The question is which of 11 crystals that contain tin reaches a density of 5.2 g/cm³, to within 0.1 g/cm³. Each candidate is calculated in turn using r2SCAN in GPAW. Each candidate's mean atomic mass is known in advance and is given in the following table.

```
candidate    structure  mean atomic mass (u)
Ge6SnC            P3m1                    71
Si4Ge5Sn2C          Cm                    60
SiSn3           P6_3mc                    96
SrMnSn          P4/nmm                    87
Si2GeSnO8           C2                    31
Ge3Sn2Pb3         P3m1                   135
Si5Sn3            P3m1                    62
MgSnP2             R3m                    51
SnO2                Cc                    50
Si2Ge3SnPbC         Pm                    76
Sr3Zr2SnO9      P4/mmm                    47
```

The choice was guided by earlier results for crystals that contain tin, among which those with a higher mean atomic mass mostly also have a higher density.

1. Starting with MgSnP2, the calculated density is 3.4 g/cm³.
2. The value lies below the target. The next candidate, SiSn3, has a higher mean atomic mass of 96 u and gives 5.1 g/cm³.

This is within the tolerance, and the search ended after two runs with this crystal.